**Search among sheets that contain tin for a target minimum direct gap**

Which of 13 sheets that contain tin has a minimum direct gap of 1.3 eV, within 0.1 eV? The minimum direct gap is calculated one candidate at a time with r2SCAN+rVV10 in VASP 6.6.1. The following table gives the mean nearest-neighbour distance of every candidate. The values come from earlier calculations.

```
candidate,form,mean nearest-neighbour distance (Å)
NbSn2BiO6,2 layers,2.06
SnSe2,2 layers,2.71
MgSnP2S6,single layer,2.18
SnTe,3 layers,2.93
SnPbTe2,2 layers,2.95
GeSnSb4Te8,2 layers,3.00
SnPb3O4,2 layers,2.24
Sn2SeS3,single layer,2.59
SnSb2Te4,2 layers,3.06
ZrHfSn2S8,single layer,2.54
Zr2HfSnSe8,2 layers,2.67
SnSeS,2 layers,2.63
Sc2SnSe4,single layer,2.67
```

The choice is guided by earlier results for sheets that contain tin. In these, the minimum direct gap is mostly smaller where the mean nearest-neighbour distance is larger.

A first calculation on GeSnSb4Te8 gives 0.5 eV. The value is below the target, so we pick a smaller mean nearest-neighbour distance. SnSeS has 2.63 Å and gives 1.5 eV. Linear estimate: a mean nearest-neighbour distance of about 2.70 Å. Nearest candidate left: SnSe2, with 2.71 Å. Result: 1.3 eV. This meets the target of 1.3 eV. The search ends here.